Our target is a mean nearest-neighbour distance of 2.178 Å for KTaO3 (cubic perovskite), within 0.002 Å. We vary the biaxial strain in the (001) plane and calculate each setting with r2SCAN in VASP. The answer has to come from a fixed set of settings, because runs are possible only at -2, -1, 0, +1 and +2 %.

At 0 %, our first run yields 2.163 Å. The value so far is too low. Since stretching a crystal usually moves its atoms apart, we move to +2 %, which gives 2.178 Å. This result meets the target within the tolerance, and the search ends.